Which volume per atom gives Tl (bcc) a pressure of -0.9 GPa, within 0.2 GPa? We answer this with revPBE calculations in VASP. Here the calculation accepts only a few settings, namely 28.081, 29.104, 29.251, 30.427, 33.073, 34.395, 35.719 and 37.041 Å³.

The first run, at 29.104 Å³, gives 3.8 GPa.
The last value is too high, and a smaller volume means a higher pressure. So we step to 33.073 Å³, where the calculation returns -0.1 GPa.
If we draw a straight line through the last two results, it hits the target near 33.89 Å³. At 34.395 Å³, the nearest setting, we obtain -0.8 GPa.
The result matches -0.9 GPa within the tolerance, which ends the search.